Question: which of the 11 sheets that contain bismuth has an ionisation energy of 6.118 eV, within 0.100 eV? The ionisation energy is calculated with PBE+D3(BJ) in Quantum ESPRESSO, one candidate at a time. The table lists the mean nearest-neighbour distance of each candidate as obtained in earlier calculations.

| candidate | form | mean nearest-neighbour distance (Å) |
|---|---|---|
| BiSbS3 | 2 layers | 2.67 |
| BiClO | single layer | 2.57 |
| Bi2S3 | single layer | 2.78 |
| InBiSe3 | single layer | 2.77 |
| Bi2Se3 | 3 layers | 2.90 |
| BiIO | single layer | 2.69 |
| Bi2Te2S | 2 layers | 3.01 |
| Bi2Te3 | parallel, Te over a deeper Te | 3.10 |
| BiSbTe2Se | single layer | 3.01 |
| Bi3SbTe6 | 2 layers | 3.06 |
| NaBiCl4 | 2 layers | 2.73 |

The choice is guided by earlier results for sheets that contain bismuth, in which those with a larger mean nearest-neighbour distance mostly have a lower ionisation energy.

First, NaBiCl4. Result: 7.550 eV.

The result exceeds the target. Next: Bi2Te3, whose mean nearest-neighbour distance is larger (3.10 Å). Result: 4.959 eV.

A straight line through the last two results puts the target at a mean nearest-neighbour distance of about 2.93 Å. Nearest among those left: Bi2Se3 (2.90 Å), which gives 5.493 eV.

Too low. Next candidate, smaller in mean nearest-neighbour distance: InBiSe3 (2.77 Å), with 5.706 eV.

The search stops here with no crystal found for the target of 6.118 eV. By the rule of the search and the results so far, the mean nearest-neighbour distance must lie between 2.73 Å and 2.77 Å, but every untried candidate lies outside this range. The closest result was that of InBiSe3, 5.706 eV. Total: four runs.